We look for an elastic constant C11 of 678 GPa, within 20 GPa, among 11 crystals of space group P-3m1. The candidates are calculated one after the other with HSE06, run in the unnamed code.

Earlier calculations give the mean nearest-neighbour distance of each candidate. The table below lists these values.

```
candidate  mean nearest-neighbour distance (Å)
ZrNbC2                                  2.2716
Y2Se3                                   2.8341
Y2O3                                    2.2638
AlCo2Ge2                                2.3566
VMo3N4                                  2.1192
Al3Co2                                  2.3902
AlGa2Co2                                2.3955
Y3Mg2Zn                                 3.2056
Y2S3                                    2.7207
TiAlWC                                  2.2639
TaMo3N4                                 2.1494
```

Among crystals of space group P-3m1, a larger mean nearest-neighbour distance has mostly gone with a lower elastic constant C11 in earlier results. This helps us decide which candidate to try.

Our first calculation is for Y2O3. The elastic constant C11 is 264 GPa.

That is too low, so next we pick a crystal with a smaller mean nearest-neighbour distance: VMo3N4, at 2.1192 Å. It gives 686 GPa.

That is close enough to 678 GPa, and the search ends with this crystal.